Searching among crystals that contain tellurium for a given minimum optical phonon frequency

Here the search runs over 12 crystals that contain tellurium. The aim is a minimum optical phonon frequency of 135.2 cm⁻¹, within 4.0 cm⁻¹, and each candidate is calculated separately with PBEsol in VASP. We begin from the volume per atom of the candidates, available from earlier calculations and listed below.

```
candidate    structure  volume per atom (Å³)
Mg3Zn2CdTe6       P3m1                  31.7
In4TeSeS2           Pm                  26.0
Hg5TeSeS3          R3m                  27.9
CdHg4Te5           R3m                  34.5
LiCoTe2           R-3m                  20.6
RuTe2             Pnnm                  22.5
Mg3Te2Se         P-3m1                  23.9
MgZnTe2O8           P2                  11.2
MgZnHg2Te4        Pmm2                  32.6
GeSnTeSe           R3m                  26.4
Li3TaTe2Se2       Cmm2                  32.1
ZnCd4Te5           R3m                  32.9
```

The choice is guided by what earlier results show for crystals that contain tellurium: a larger volume per atom usually comes with a lower minimum optical phonon frequency.

Starting with MgZnHg2Te4, we find a minimum optical phonon frequency of 19.2 cm⁻¹.

Too low. Following the rule of thumb, we choose MgZnTe2O8, whose volume per atom of 11.2 Å³ is smaller, and find 136.1 cm⁻¹.

This crystal satisfies the search, which ends here after two runs.